## The pressure at which BaTiO3 (R3m) attains a given band gap

A search was made for the pressure at which the band gap of BaTiO3 (R3m) equals 4.05 eV to within 0.03 eV, using GLLB-SC as implemented in GPAW. The underlying structures are those obtained from an earlier relaxation with PBE. Only the settings 0, 3, 6 and 12 GPa can be examined, as the runs are restricted to these values.

The search begins at 0 GPa, where the value is 4.66 eV. With the first run placed at one end of the range of settings and its result too high, the remaining candidates all lay on one side, and the following run, at 6 GPa, gave 4.31 eV. A straight line through the last two results reaches the target at about 10.5 GPa. The nearest available setting is 12 GPa, which gives 4.05 eV. This lies within the tolerance, and the search ended there.